Calculations with SevenNet-l3i5, performed in SevenNet 0.13.0, are used to locate the biaxial strain in the (001) plane at which GaIn4AsP4 (Cm) has a volume per atom of 26.40 Å³, within 0.06 Å³. Calculations are available only at the following settings: -2, -1, 0, +1 and +2 %.

A first calculation at 0 % yields 25.90 Å³. It is well established that stretching a crystal usually gives it more volume. As the current result was too low, the setting +1 % was the sensible next choice, and it returned 26.21 Å³. On a linear estimate from the last two runs, the target lies near +1.6 %. The nearest setting on offer is +2 %, with a result of 26.53 Å³. No setting met the target. The results at +1 % and +2 %, which are neighbouring settings, bracket 26.40 Å³, yet neither lies within the tolerance. The closer of the two is +2 %, at 26.53 Å³, and a straight-line interpolation between them reaches the target near +1.6 %.